### Volume per atom of Fe2Co2Ni (R3m) as a function of biaxial strain in the (0001) plane

The question considered here is at which biaxial strain in the (0001) plane the volume per atom of Fe2Co2Ni (R3m) reaches 10.513 Å³, to within 0.040 Å³. It is answered by calculations with PBE in the unnamed plane-wave code. Calculations can be performed only at the following settings: -4.5, -3, -1.5 and 0 %.

At 0 %, the starting point, the result is 11.281 Å³. The value obtained so far is too high. Since stretching a crystal usually gives it more volume, the next run is made at -1.5 %, which gives 11.037 Å³.

According to a straight line through the last two points, the target lies at about -4.7 %. Of the available settings, -4.5 % is nearest. It yields 10.509 Å³. It agrees with the target of 10.513 Å³ within the tolerance, which concludes the search.

All runs discussed in this entry are summarised in the table below, in chronological order.

```
strain (%)	volume per atom (Å³)
0	11.281
-1.5	11.037
-4.5	10.509
```